The target is a minimum optical phonon frequency of 68.3 cm⁻¹, within 2.0 cm⁻¹. The candidates are 8 crystals of three elements. Each run uses PET-OMAD-S in UPET on one candidate. For each candidate, the volume per atom is already known from previous calculations. The table collects these values.

| candidate | volume per atom (Å³) |
|---|---|
| LaScSn (I4/mmm) | 28.4 |
| Ga3P2N (P3m1) | 17.0 |
| ScNbGe4 (F222) | 16.6 |
| InPd2Ge (Pmn2_1) | 17.1 |
| NbMoSi4 (C2/m) | 13.8 |
| Zr4AgAu (P4/mmm) | 20.5 |
| CdCu4S5 (R3m) | 18.2 |
| HgCdTe2 (P3m1) | 34.4 |

Among crystals of three elements, a larger volume per atom mostly goes with a lower minimum optical phonon frequency. The search uses this to pick candidates.

1. The search starts with LaScSn. The result is 56.3 cm⁻¹.
2. The value is below the target. The next candidate should have a smaller volume per atom. CdCu4S5 has 18.2 Å³, and it gives 33.5 cm⁻¹.
3. For CdCu4S5, the value went the wrong way. The volume per atom alone does not decide the outcome. The search continues. To bring the value up, ScNbGe4 is taken next, with a smaller volume per atom of 16.6 Å³. It gives 92.2 cm⁻¹.
4. A straight line through the last two results puts the target at a volume per atom of about 17.3 Å³. Among the remaining candidates, InPd2Ge comes nearest, at 17.1 Å³. It gives 68.6 cm⁻¹.

This is within the tolerance. This crystal is the one sought.